Here we look for the pressure at which the maximum zone-centre phonon frequency without LO shift of TiGeO4 (F-43m) equals 1101 cm⁻¹, within 4 cm⁻¹, based on PBEsol calculations in VASP. Runs are available only at the following settings: 0, 1.5, 3, 4.5 and 6 GPa.

The first calculation is done at 4.5 GPa and comes out at 1083 cm⁻¹.

Too low so far. To find out which way to move, a second run is done at 1.5 GPa, with a result of 1041 cm⁻¹.

Drawing a straight line through the last two results puts the target near 5.8 GPa. The closest setting on offer is 6 GPa, and it gives 1102 cm⁻¹.

This result is close enough to the target of 1101 cm⁻¹, and the search stops after three runs.